Solution: choosing the share of S replaced by Te that gives In2SeS (single layer) its wanted band gap

Using PBE in PySCF, runs at several settings of share of S replaced by Te are made until the band gap of In2SeS (single layer) lies within 0.020 eV of 1.532 eV. At settings other than 0, 25, 50, 75 and 100 %, no runs are possible.

Starting at 50 %, the result is 1.390 eV. Too low so far. A second run at 75 %, needed to see the direction, gives 1.313 eV. From the last two runs, a linear estimate gives about 4 %. Of the settings available, 0 % is nearest: 1.530 eV. The search therefore ends here, after three runs, with a result close enough to 1.532 eV.